### Tuning the transverse strain of Ta2W4Mo (R-3m) by strain along [0001] under uniaxial stress

For Ta2W4Mo (R-3m), we want the strain along [0001] under uniaxial stress at which its transverse strain equals -0.3 % within 0.1 %. Runs with EAM in LAMMPS settle this. Only the settings -2.4, -1.2, +1.2 and +2.4 % were available for the calculations.

Our first run is at -1.2 %, and it comes out at 0.3 %.

The value so far is too high. Since a crystal that is stretched in one direction usually shrinks across it, the next setting should lie on the side that corrects this, so we try +2.4 %, which gives -0.7 %.

Drawing a straight line through the last two results, we expect the target at about +1.0 %. The nearest setting we can use is +1.2 %. It gives -0.3 %.

That is close enough to the target of -0.3 %, and the search stops after three runs.